Our goal is a crystal with a minimum direct gap of 3.5 eV, within 0.1 eV, among 11 crystals of space group C2/m that contain oxygen. With PBEsol in VASP, we calculate one candidate at a time until we find one.

The following table shows the formation energy for each candidate, as obtained in earlier calculations.

| candidate | formation energy (eV/atom) |
|---|---|
| MgZn6O7 | -1.59 |
| LiZr2BiO6 | -2.57 |
| Ga2O3 | -1.97 |
| TiO2 | -3.16 |
| WSn2O5 | -1.73 |
| Sr2MgTeO6 | -2.44 |
| Sc2Ti2O7 | -3.38 |
| Ba2LaSbO6 | -2.72 |
| HfSi2Ge4SnO16 | -2.19 |
| Ag2TeO3 | -0.50 |
| NaCu7O4 | -0.53 |

Earlier results for crystals of space group C2/m that contain oxygen show that those with a higher formation energy mostly have a smaller minimum direct gap, and we use this to guide the choice of candidates.

1. The calculation for Ba2LaSbO6, our first candidate, yields 4.0 eV.
2. The result lies above the target. Following the rule of thumb, we pick a crystal whose formation energy is higher, namely HfSi2Ge4SnO16 (-2.19 eV/atom), and obtain 2.1 eV.
3. A straight line through the last two results puts the target at a formation energy of about -2.58 eV/atom. Of the candidates left, LiZr2BiO6 is closest, at -2.57 eV/atom. It gives 2.7 eV.

After three runs, the search ends without a match. Judging by the results so far and the rule that guided the search, the crystal we want should have a formation energy between -2.72 eV/atom and -2.57 eV/atom, yet none of the untried candidates falls in that range. The closest result was that of Ba2LaSbO6, at 4.0 eV.